## Which of the crystals of space group P3m1 has the Fermi velocity I need

This page records a search among 11 crystals of space group P3m1 for a Fermi velocity of 1.5 ×10⁵ m/s (tolerance 0.2 ×10⁵ m/s). Calculations were done one by one with LDA in VASP 6.6.1. I had the mean atomic mass for every candidate beforehand. Here it is:

```
candidate,mean atomic mass (u)
HfCuN2,67.51
Tl2CO,109.19
GaAuSe2,106.16
Mo2GeC,69.14
SrSiCO,35.93
CuSbS2,62.36
SiPbAs2,96.28
TaNbGe,115.50
NiCuRu2,81.09
VGeSnC,63.57
ZrWN,96.36
```

I chose the next candidate using a trend from earlier results for crystals of space group P3m1: where the mean atomic mass is higher, the Fermi velocity is mostly higher as well.

The search starts at NiCuRu2, whose Fermi velocity is 3.3 ×10⁵ m/s. Above the target, so I went to a lower mean atomic mass. CuSbS2 (62.36 u) gives 4.0 ×10⁵ m/s. The result for CuSbS2 moved away from the target, against the rule of thumb, so mean atomic mass is not all that counts. I continued the search. To bring the value down I chose SrSiCO, with a lower mean atomic mass (35.93 u). It gives 1.5 ×10⁵ m/s. This crystal fits the target within the tolerance, and I stopped the search after three runs.